### Finding the strain along [110] under uniaxial stress that gives HfO2 (rutile) a target band gap

The task is to find the strain along [110] under uniaxial stress that gives HfO2 (rutile) a band gap of 3.82 eV, to within 0.01 eV. The runs use PBEsol in the unnamed plane-wave code. Calculations are available only at the following settings: 0, +1, +2 and +3 %.

The search begins at 0 %, with a result of 3.89 eV. Starting at an extreme setting gave a value above the target. The remaining candidates therefore all lie on one side, and +1 % is tried next. The result is 3.85 eV. The last two runs, joined by a straight line, point to about +1.8 %. The run at +2 %, the nearest setting, gives 3.82 eV. The search is complete, since the result now meets the target of 3.82 eV within the tolerance. It used three runs.